Finding the share of Ge replaced by C at which Si3Ge4Sn (Cm) reaches a set mean nearest-neighbour distance

The question is at which share of Ge replaced by C the mean nearest-neighbour distance of Si3Ge4Sn (Cm) comes to 1.83 Å, within 0.03 Å. The runs use PBEsol in GPAW 26.7.0. Runs are possible only at 0, 25, 50, 75 and 100 %.

Start at 75 %. The run gives 1.99 Å.

This is too high. The direction is not yet known, so a second run is made at 25 %. It gives 2.22 Å.

The last step went the wrong way. The next run is at 100 %, on the other side. It gives 1.84 Å.

This lies within the tolerance. The search is complete after three runs.